# Search among crystals that contain carbon for a given elastic constant C13

Sought among 11 crystals that contain carbon: an elastic constant C13 of 137.93 GPa, within 5.00 GPa. Candidates are calculated one at a time with PET-OMat-S in UPET 0.3.1.

The formation energy of the candidates, from earlier calculations:

| candidate | structure | formation energy (eV/atom) |
|---|---|---|
| Cr4AlPbC2 | P-6m2 | 0.048 |
| Ta2NbC3 | P-62c | -0.153 |
| Al2TeC | R3m | 0.026 |
| AlWCN | P3m1 | -0.255 |
| Zr4ZnAlC2 | P-6m2 | -0.643 |
| Hf3V2CN4 | R3m | -1.321 |
| CaAl2C2 | P-3m1 | -0.266 |
| Hf2VCN2 | P3m1 | -1.330 |
| Si5Ge3C4 | P3m1 | 0.399 |
| HfAlC2 | P4/mmm | -0.121 |
| Nb3P2C | R32 | -0.549 |

Among crystals that contain carbon, those with a higher formation energy have mostly had a lower elastic constant C13 in earlier results, which guides the search.

For Zr4ZnAlC2, the first candidate, elastic constant C13 is 54.14 GPa. Below the target, so a lower formation energy is tried next. Hf2VCN2, at -1.330 eV/atom, gives 133.57 GPa. Match found after two runs: this crystal meets 137.93 GPa within tolerance.